Which crystal should we pick? The candidates are 12 crystals that contain tantalum. The goal is a density of 5.81 g/cm³, within 0.40 g/cm³. We compute the density of each candidate separately, with SevenNet-l3i5 in SevenNet. The mean atomic mass needs no new calculation. Here are the known values for all candidates.

```
candidate,mean atomic mass (u)
TaAl2Cu (P4/mmm),74.6
Na2TaNbO6 (P4/mmm),41.6
ZrTaN2 (P-6),75.0
K2TaNbO6 (I4mm),44.8
TaNbN2 (Pmmn),75.5
TaB2 (P6/mmm),67.5
TaW2 (Fmmm),182.9
Ta2NbN3 (P-6),82.8
Li2TaSbO6 (R-3),41.3
TaWGe (I4mm),145.8
HfTa5N6 (P-62m),97.3
TaMo2N3 (P-3m1),69.1
```

In earlier results for crystals that contain tantalum, mean atomic mass and density mostly rise together. So we pick candidates by their mean atomic mass.

The first candidate is TaW2. Its density comes out at 18.10 g/cm³. Above the target, so the next candidate should have a lower mean atomic mass. K2TaNbO6, at 44.8 u, gives 5.56 g/cm³. We have found the crystal we were looking for. The search is over.